Searching crystals that contain silicon for a target band gap

To find which of 9 crystals that contain silicon reaches a band gap of 0.617 eV within 0.100 eV, the candidates are calculated in turn with r2SCAN in GPAW. The calculations start from structures that were relaxed earlier with PBE. The mean atomic mass of each candidate is already known and is listed below.

```
candidate   structure  mean atomic mass (u)
SiC              R-3m                    20
Si2N2O         Cmc2_1                    20
AlAgSi2N4         I-4                    31
Si4Ge3SnC2         Cm                    47
NiPtSi2        Pmn2_1                    77
Al2Si       CdI2 type                    27
SiGe3              Cm                    61
Ca2TiSiO6       Fm-3m                    25
Si4GeC5          P3m1                    25
```

Previous results for crystals that contain silicon point to a common trend, in which candidates with a higher mean atomic mass mostly have a smaller band gap. This trend is used to pick the next candidate. The first candidate is Si2N2O, with a calculated band gap of 5.497 eV. The last result exceeds the target, so NiPtSi2 is calculated next, with a higher mean atomic mass of 77 u. It gives 0.000 eV. Since the value is too low, a candidate with a lower mean atomic mass is chosen next. This is SiGe3, whose mean atomic mass is 61 u, and its result is 0.606 eV. That meets the target of 0.617 eV within the tolerance, and the search stops after three runs.